# Finding the biaxial strain in the (10-10) plane at which Cr2O3 (R-3c) reaches a target volume per atom

The aim is the biaxial strain in the (10-10) plane that brings the volume per atom of Cr2O3 (R-3c) to 9.594 Å³, within 0.020 Å³. Calculations with rigid-ion Morse in LAMMPS answer this. Runs exist for -2, -1, 0, +1 and +2 % and for no other setting.

The first run, at +2 %, gives 10.051 Å³. The current value is too high, and stretching a crystal usually gives it more volume. Accordingly, +1 % is tried next and yields 9.933 Å³. A linear estimate from the last two runs puts the target at about −1.9 %. The nearest setting available is −2 %, which gives 9.599 Å³. With 9.599 Å³ at −2 %, the target of 9.594 Å³ is reached after three runs.